**Screening of crystals that contain tin for a given maximum zone-centre phonon frequency without LO shift**

The goal is a crystal with a maximum zone-centre phonon frequency without LO shift of 99.39 cm⁻¹, within 20.00 cm⁻¹. The candidates are 10 crystals that contain tin. We compute them one after another with SevenNet-0 in SevenNet 0.13.0.

Previous calculations provide the volume per atom for all candidates. The table below collects them.

| candidate | structure | volume per atom (Å³) |
|---|---|---|
| ZrSn3TeS7 | R3m | 25.2 |
| PdRuSn8 | I-4c2 | 24.1 |
| Li2CdSnS4 | I-42m | 23.3 |
| Ba3SiGe2Sn3 | R32 | 32.8 |
| CuAg2Sn | Pmn2_1 | 17.8 |
| Sn3Sb | I-42d | 29.0 |
| Si4GeSnN8 | Pm | 11.9 |
| Li6In5Sn | P3m1 | 20.9 |
| CoSnBi2O6 | R3 | 13.9 |
| Sr4GeSnO8 | C2/m | 14.4 |

Among crystals that contain tin, those with a larger volume per atom mostly have a lower maximum zone-centre phonon frequency without LO shift, according to earlier results. The search uses this trend. PdRuSn8 is calculated first. The result is 151.56 cm⁻¹. The result is too high. We therefore pick a crystal with a larger volume per atom: ZrSn3TeS7, at 25.2 Å³. It gives 297.24 cm⁻¹. ZrSn3TeS7 departs from the expected trend. Its result lies further from the target. Other factors besides the volume per atom must matter. Since the value is above the target, we try Sn3Sb, with a larger volume per atom of 29.0 Å³. This gives 109.50 cm⁻¹. It matches 99.39 cm⁻¹ within the tolerance. The search ends after three runs.